The question is which share of K replaced by Na gives KH (rock salt) a mean nearest-neighbour distance of 2.80 Å, to within 0.02 Å. I answered it with PBEsol calculations in Quantum ESPRESSO. Runs are only available at 0, 25, 50, 75 and 100 %.

The first run, at 25 %, gives 2.71 Å. Too low. With one point the direction is unclear, so a second run at 50 % gives 2.62 Å. Wrong way. Going to the other side, 0 % gives 2.79 Å. That meets the target of 2.80 Å within the tolerance, so no further runs are needed.